The question here is the biaxial strain in its plane at which WS2 (single layer) attains a minimum optical phonon frequency of 283.95 cm⁻¹, within 0.50 cm⁻¹, and it is answered by calculations with PBE in Quantum ESPRESSO. Runs could be performed at 0, +1, +2 and +3 % and at no other settings.

At 0 %, the first run yields 286.92 cm⁻¹. With the first run placed at the extreme end of the range and its result too high, the search could only move in one direction. +1 % was therefore tried next, giving 284.07 cm⁻¹. Since this is within the tolerance of the target value, the search was complete after two runs.